A screen of crystals that contain arsenic by band gap

We looked among 10 crystals that contain arsenic for one whose band gap came to 1.8 eV, within 0.1 eV, calculating one candidate after another with HSE06 in VASP 6.6.1. All crystal structures had been relaxed beforehand using r2SCAN.

The mean atomic mass was already known for every candidate, as the table below lists.

\begin{tabular}{lr}
\hline
candidate & mean atomic mass (u) \\
\hline
MgCdAsCl (P3m1) & 61.8 \\
CdGeAs2 (Aem2) & 83.7 \\
In2SbAs (P-6m2) & 106.6 \\
Ga2In4Sb3As3 (P3m1) & 99.1 \\
B4AsP3 (Amm2) & 26.4 \\
Zn2Sn2SbAs2P (C2) & 83.8 \\
CoAs2 (P2\_1/c) & 69.6 \\
Ga7As3P4 (R3m) & 59.8 \\
Al3GaIn2As3P3 (Cm) & 58.2 \\
Zr3As4 (I-43d) & 81.9 \\
\hline
\end{tabular}

The choice of candidates drew on a pattern seen earlier in crystals that contain arsenic: where the mean atomic mass was higher, the band gap was mostly smaller.

First came MgCdAsCl, and its band gap turned out to be 0.4 eV.

The result fell short, so a crystal with a lower mean atomic mass came next. B4AsP3, at 26.4 u, gave 1.8 eV.

This was the crystal in question, since its value lay within the tolerance of the target.